Locating the biaxial strain in the (11-20) plane at which CoRh (R-3m) reaches a set Fermi velocity

At which biaxial strain in the (11-20) plane does the Fermi velocity of CoRh (R-3m) reach 4.745 ×10⁵ m/s, within 0.007 ×10⁵ m/s? We answer this with LAK calculations in VASP. The crystal structures had been relaxed with PBE before these calculations. The setting can take the values 0, +1.2, +2.4 and +3.6 %, and runs at intermediate settings are not possible.

At 0 %, the first result is 4.814 ×10⁵ m/s.

Run one was made at the edge of the available settings. Its value was too high, which leaves settings on one side only. Setting +1.2 % comes next and gives 4.792 ×10⁵ m/s.

Drawing a straight line through the last two points gives about +3.8 %. The nearest setting we can use, +3.6 %, yields 4.668 ×10⁵ m/s.

A linear estimate from the last two runs puts the target near +2.1 %. We run at +2.4 %, the closest available setting, and obtain 4.741 ×10⁵ m/s.

This is within the tolerance, so the search stops here.